At which biaxial strain in the (0001) plane does the mean nearest-neighbour distance of V2O3 (R-3m) reach 1.7811 Å, within 0.0020 Å? We answer this with PET-MAD-S 1.6 calculations in UPET 0.3.1. In this exercise, calculations are limited to -1.6, -0.8, 0, +0.8 and +1.6 %.

Starting at -1.6 %, we obtain 1.7430 Å. At this point the result is too low, and stretching a crystal usually moves its atoms apart. The search therefore continues with 0 %, which yields 1.7619 Å. The linear estimate from the last two runs is about +1.63 %. Of the available settings, +1.6 % is nearest. It gives 1.7825 Å. That meets the target of 1.7811 Å within the tolerance, and the search ends.